The question is which of 12 crystals of space group C2/m has a density of 5.544 g/cm³, to within 0.300 g/cm³. To answer it, we calculate the density candidate by candidate, using PET-OMat-S in UPET.

Before we start, the table shows the known mean atomic mass of every candidate.

```
candidate    mean atomic mass (u)
MgV2O6                       24.7
V3MoSe8                      73.4
NiCu4                        62.6
In2WMoAs2                   109.9
CsLiAu2S2                    99.7
Pt2MoSnS8                    71.8
Rh5Ru                       102.6
TiAl6Ni                      33.6
Ba3Zn2As4                    93.6
Li3Al2NiO6                   19.1
Sn2Pb3Se2S3                 111.3
Si2Sn                        58.3
```

Here is a helpful pattern from earlier results: among crystals of space group C2/m, the mean atomic mass and the density mostly rise together. So we let the mean atomic mass guide our choice.

The first candidate is In2WMoAs2, which gives 9.994 g/cm³.

Since the result is too high, the next candidate should have a lower mean atomic mass. We take Si2Sn (58.3 u) and get 3.889 g/cm³.

The linear estimate from the last two results is a mean atomic mass of about 72.3 u. Among those left, Pt2MoSnS8 is nearest at 71.8 u, and its result is 5.396 g/cm³.

So this is the crystal we were looking for, and the search stops here after three runs.